### Finding the strain along [001] under uniaxial stress at which Si4Ge5Sn (I-4m2) reaches a given mean nearest-neighbour distance

At which strain along [001] under uniaxial stress does the mean nearest-neighbour distance of Si4Ge5Sn (I-4m2) come to 2.4633 Å, to within 0.0006 Å? We answer this question with PBE calculations in CP2K. Runs may be carried out at -1, 0, +1 and +2 %, and at no other settings.

The first run, at −1 %, gives 2.4597 Å.

We know from physics that stretching a crystal usually moves its atoms apart. With the present value too low, the appropriate next setting is +1 %, and the calculation there gives 2.4669 Å.

A straight line through the last two runs reaches the target at about 0.0 %. The nearest available setting is 0 %, which gives 2.4633 Å.

The result is within the tolerance, so the target of 2.4633 Å is met and no further runs are needed.

All of the runs described so far are summarised below in the order of their execution.

| strain (%) | mean nearest-neighbour distance (Å) |
|---|---|
| −1 | 2.4597 |
| 1 | 2.4669 |
| 0 | 2.4633 |